**The biaxial strain in the (001) plane at which MoSiC2 (P-4m2) attains a specified density**

For MoSiC2 (P-4m2), the question is which biaxial strain in the (001) plane yields a density of 5.08 g/cm³, within 0.01 g/cm³. The answer is sought through PBE calculations performed with ABINIT. Only the settings 0, +1, +2 and +3 % are accessible to the calculations.

The search begins at 0 %, which gives 5.18 g/cm³.

At this stage the result is too high. It is known that stretching a crystal usually lowers its density. The search therefore moves to +1 %, where the value is 5.13 g/cm³.

From the last two runs, a linear estimate puts the target at approximately +2.0 %. The nearest setting that can be used is +2 %, which gives 5.08 g/cm³.

This lies within the tolerance, and the search ends here.

The complete record of runs, in the order in which they were made, is as follows.

| strain (%) | density (g/cm³) |
|---|---|
| 0 | 5.18 |
| 1 | 5.13 |
| 2 | 5.08 |